### Screening crystals that contain yttrium by transverse speed of sound

Question: which of 11 crystals that contain yttrium has a transverse speed of sound of 2.149 km/s, within 0.050 km/s? We calculate the transverse speed of sound with SevenNet-0 in SevenNet 0.13.0, one candidate at a time.

Earlier calculations give the volume per atom for each candidate, as follows.

```
candidate,structure,volume per atom (Å³)
YScAl2In2N6,P3m1,11.622
YCuO3,cubic perovskite,10.832
LuYSi2O7,C2,13.052
ThYNi4B4C2,Cmmm,11.269
Li3Y,Fm-3m,23.672
Y2O3,P-3m1,13.915
YZrB4,Immm,11.081
YSc2AlO6,P-6m2,12.553
SmYO2F2,R3m,14.038
Y2ScAlO6,P-6m2,13.003
Y2Sc4AlIn3N10,C2,12.349
```

In earlier results for crystals that contain yttrium, volume per atom and transverse speed of sound mostly move in opposite directions: a larger volume per atom, a lower transverse speed of sound. That tells us where to look.

1. The first crystal calculated is YSc2AlO6. Result: 3.627 km/s.
2. Too high. So next a crystal with a larger volume per atom: Li3Y, whose volume per atom is 23.672 Å³. It gives 2.157 km/s.

That matches the target of 2.149 km/s, so this crystal is the one, found after two runs.